**Finding a crystal with a set effective hole mass among crystals of four elements**

The question is which of 12 crystals of four elements has an effective hole mass of 1.22 mₑ, within 0.06 mₑ. The effective hole mass is calculated with RPBE in SIESTA, one candidate at a time. The minimum direct gap of each candidate is known from earlier calculations. The values are listed below.

\begin{tabular}{lr}
\hline
candidate & minimum direct gap (eV) \\
\hline
Mg2TiSiO6 (R3) & 3.357 \\
ZrHfSi2O8 (Immm) & 1.515 \\
Mg5TeSe2S2 (R3m) & 1.454 \\
TaPb2BiS6 (C2/m) & 0.710 \\
Zr4Co4Sb3As (P-43m) & 1.286 \\
AlGaInP3 (P3m1) & 1.039 \\
BeCdSeS (P3m1) & 1.102 \\
Mg2C2S3O3 (C2) & 2.504 \\
LiPtClO6 (P312) & 0.760 \\
KYHf2O6 (Amm2) & 4.516 \\
ScAlGaN3 (Imm2) & 2.016 \\
K2CuBiBr6 (Fm-3m) & 1.528 \\
\hline
\end{tabular}

Guide for the search: earlier results for crystals of four elements. In these, the effective hole mass is mostly larger where the minimum direct gap is larger. The first candidate is BeCdSeS. Its effective hole mass comes out as 0.38 mₑ. The value lies below the target. So the next candidate should have a larger minimum direct gap. K2CuBiBr6 is chosen, at 1.528 eV. Its result is 0.45 mₑ. Since the value is too low, Mg2C2S3O3 follows. Its minimum direct gap of 2.504 eV is larger. The calculation gives 4.24 mₑ. Too high. The next pick is ScAlGaN3, whose minimum direct gap is smaller, at 2.016 eV. It gives 0.49 mₑ. Outcome: no crystal found. Range expected for the minimum direct gap: 2.016 eV to 2.504 eV. This range follows from the results so far and the search rule. No untried candidate lies within it. Closest result: 0.49 mₑ, obtained for ScAlGaN3. Runs made in total: four runs.